Finding the biaxial strain in the (001) plane at which Ge2SiN4 (P2_1/m) reaches a target strain normal to the plane

To find the biaxial strain in the (001) plane at which the strain normal to the plane of Ge2SiN4 (P2_1/m) is −1.21 %, within 0.10 %, I ran a series of calculations with PBEsol in VASP. The settings open to us are -1.5, -0.75, +0.75 and +1.5 %, and no other values can be run.

I started at −1.5 % and got 1.16 %. The value so far was too high, and since a crystal that is stretched in a plane usually gets thinner across it, the next setting had to lie on the side that corrects this. I chose −0.75 %, which gave 0.58 %. Drawing a straight line through the last two results puts the target at roughly +1.56 %. The closest setting I could use was +1.5 %, and there the result was −1.15 %. Since this lies within the tolerance, the search was complete after three runs.